Determination of the biaxial strain in the (100) plane that gives K2NbSbO6 (Pmm2) a specified band gap

Calculations with LDA in SIESTA are used to find the biaxial strain in the (100) plane at which the band gap of K2NbSbO6 (Pmm2) comes to 0.85 eV, to within 0.03 eV. All calculations used structures that had previously been relaxed with PBEsol. Calculations are available only at -3, -2, -1 and 0 %.

The search begins at 0 %, where the result is 0.33 eV. A value that is too low at the very edge of the range leaves only one direction open. Accordingly, -2 % is tried next, with a result of 0.65 eV. On a linear estimate from the last two points, the target would be met at about -3.2 %. A run at -3 %, the nearest setting available, gives 0.87 eV. This lies within the tolerance, and no further runs are required.